Which of 8 crystals of three elements has an effective electron mass of 0.171 mₑ, to within 0.040 mₑ? Candidates are calculated one after another with revPBE in FLEUR MaX-R8.1. All structures used here were previously relaxed with PBEsol. Earlier calculations provide the minimum direct gap for every candidate, as given in the following table.

```
candidate        minimum direct gap (eV)
TaCu3S4 (P-43m)                      2.4
Sc3Al2N5 (C2/m)                      1.6
MgHgS2 (P-4m2)                       1.3
CsKF2 (P4/mmm)                       5.6
Al2AsP (R3m)                         2.3
CaZn2N2 (P-3m1)                      0.9
Mg4TiN4 (P-43m)                      2.7
AlBN2 (R-3m)                         3.5
```

In earlier results for crystals of three elements, those with a larger minimum direct gap have, for the most part, a larger effective electron mass. The selection of candidates takes this into account.

1. Mg4TiN4 is taken as the starting candidate, and its effective electron mass is found to be 3.127 mₑ.
2. That is too high, so the next candidate has a smaller minimum direct gap: CaZn2N2, at 0.9 eV. It gives 0.135 mₑ.

This lies within the tolerance around the target of 0.171 mₑ, so this crystal is the one sought. The search required two runs.